**Searching crystals of space group Fmmm that contain platinum for a target bulk modulus**

We search 8 crystals of space group Fmmm that contain platinum for a bulk modulus of 218 GPa, within 5 GPa, calculating one candidate at a time with MACE-MPA-0 in MACE 0.3.16.

Here is the volume per atom for each candidate, taken from earlier calculations.

```
candidate    volume per atom (Å³)
Cr2Pd3Pt3                    15.1
Pd3PtS4                      19.3
Cs2Pd2PtSe4                  30.6
FeNi8Pt7                     13.2
PdPt3S4                      19.2
Al2Co3Pt3                    13.5
Fe2Co3Pt3                    13.3
Ga2Pd3Pt3                    15.3
```

Earlier results for crystals of space group Fmmm that contain platinum show that those with a larger volume per atom mostly have a lower bulk modulus. We use that to pick which candidate to try.

1. We try Al2Co3Pt3 first and find 207 GPa.
2. That is too low, so we pick a crystal with a smaller volume per atom: FeNi8Pt7, at 13.2 Å³, which gives 222 GPa.

That is the one we want, so we stop the search after two runs.